The question is which of 11 films that contain aluminium has a surface energy of 0.8 J/m², within 0.1 J/m². The surface energy is calculated for one candidate at a time with PET-OMAD-S+D3(BJ) in UPET 0.3.1. The table below lists the mean nearest-neighbour distance of each candidate, as known from earlier calculations.

```
candidate,crystal structure,film,mean nearest-neighbour distance (Å)
Al2GaAs3(11-20),P3m1,8.0 Å,2.43
Al4GaP5(100),Imm2,5.8 Å,2.32
Al3Ga2As3P2(11-20),R3m,5.9 Å,2.38
AlIn2AsP2(11-20),P3m1,6.1 Å,2.45
AlB2P3(11-20),P3m1,6.8 Å,1.98
Al2AsP(11-20),R3m,9.9 Å,2.35
Al3As2P(11-20),P3m1,9.9 Å,2.38
Al2GaIn2As5(11-20),R3m,4.1 Å,2.47
Al2Ga3P5(11-20),R3m,3.9 Å,2.29
InAlN2(010),Pna2_1,10.0 Å,1.91
AlN(110),zinc blende,7.8 Å,1.84
```

Earlier results show that, for films that contain aluminium, those with a larger mean nearest-neighbour distance mostly have a lower surface energy. The choice of candidates follows this.

The first candidate is AlN(110), with a surface energy of 2.8 J/m². Since the result is too high, I moved to a crystal with a larger mean nearest-neighbour distance, namely Al2GaIn2As5(11-20) (2.47 Å), which gives 0.8 J/m². So this is the one, and the search ends after two runs.